Runs with PBE in VASP are used to determine the strain along [110] under uniaxial stress at which ZnO (zinc blende) has a uniaxial stress of -2.6 GPa, within 0.3 GPa. Runs can be carried out at -2.4, -1.2, +1.2 and +2.4 %, and nowhere in between.

The first run, at -1.2 %, gives -1.3 GPa. At this stage the result is too high. It is known that more stretching needs more tensile stress, so the search moved to -2.4 %, which gave -2.7 GPa. This lies within the tolerance, so the search ends here.